The search covers 10 crystals that contain mercury. The goal is a transverse speed of sound within 0.02 km/s of 1.94 km/s, computed with PBEsol in GPAW for one candidate after another. Known volumes per atom from earlier calculations, one per candidate:

| candidate | structure | volume per atom (Å³) |
|---|---|---|
| Zn2HgSe2S | I-4m2 | 23.260 |
| HgTe | P3_221 | 29.843 |
| CsHgCl3 | cubic perovskite | 29.383 |
| GaCuHg2Se4 | I-4 | 25.096 |
| Hg3TeS2 | I-4m2 | 28.412 |
| Mg2HgTe2S | P3m1 | 29.922 |
| Cd2HgTe2S | P3m1 | 30.886 |
| Mg2HgSe2S | I-4m2 | 25.769 |
| Hg4Se3S | P3m1 | 28.198 |
| HgCdTe2 | P4/mmm | 26.930 |

In earlier results on crystals that contain mercury, the transverse speed of sound was mostly lower for those with a larger volume per atom. This trend guides the choice. The first candidate is HgCdTe2, with a transverse speed of sound of 1.62 km/s. To raise the value, the next choice has a smaller volume per atom: Zn2HgSe2S, with 23.260 Å³, giving 1.94 km/s. This crystal is the one that was looked for, so the search ends after two runs.